## Finding the share of Zn replaced by Ga that gives Zn5Se2S3 (Cm) the lattice parameter b we want

The question here is at which share of Zn replaced by Ga the lattice parameter b of Zn5Se2S3 (Cm) reaches 3.9416 Å, within 0.0040 Å. We'll answer it with PET-OMat-S calculations in UPET 0.3.1. Keep in mind that the choices are 0, 6.67, 10 and 20 %. We can't do a run at any other setting.

The first run, at 0 %, gives 3.9329 Å. Here the first run already used the outermost setting and landed too low. With only one side left to try, we take 10 %, and the result is 3.9639 Å. Somewhere between 0 % and 10 % is where we want to be. At 6.67 %, which lies in that range, we get 3.9429 Å. That's within the tolerance of the target, so we can stop here.

Putting all of those runs in one place, in order, gives the following table.

| share replaced (%) | b (Å) |
|---|---|
| 0 | 3.9329 |
| 10 | 3.9639 |
| 6.67 | 3.9429 |